The goal is the share of Ag replaced by Pd at which Ag (fcc) has a volume per atom of 15.7 Å³, to within 0.1 Å³. Each run uses EAM in LAMMPS 22 Jul 2025. Runs are possible only at 0, 25, 50, 75 and 100 %.

We start at 25 % and get 16.3 Å³. That is too high. One run does not show which way to go, so we try 75 %. This gives 15.2 Å³. The linear estimate from the last two runs is about 52 %. We take 50 %, the nearest available, and obtain 15.7 Å³. This is within the tolerance. The search ends.